Finding the pressure that gives GaAlAs2 (R3m) the wanted mean nearest-neighbour distance

Using PBE in VASP, I search for the pressure at which the mean nearest-neighbour distance of GaAlAs2 (R3m) equals 2.473 Å, within 0.001 Å. The settings at which I am able to carry out runs are 0, 0.5, 1 and 1.5 GPa.

I start with a run at 0 GPa and obtain 2.484 Å. My result is too high at this point. Since pressure usually brings the atoms closer together, the next setting should be 0.5 GPa. It gives 2.477 Å. If I draw a straight line through the last two results, it meets the target near 0.79 GPa. I run the closest available setting, 1 GPa, and obtain 2.471 Å. I have to stop here without a setting that works. The target, 2.473 Å, falls between the results for 0.5 GPa and 1 GPa, and these are adjacent settings. The nearer result belongs to 1 GPa (2.471 Å). Linear interpolation gives about 0.83 GPa for the target.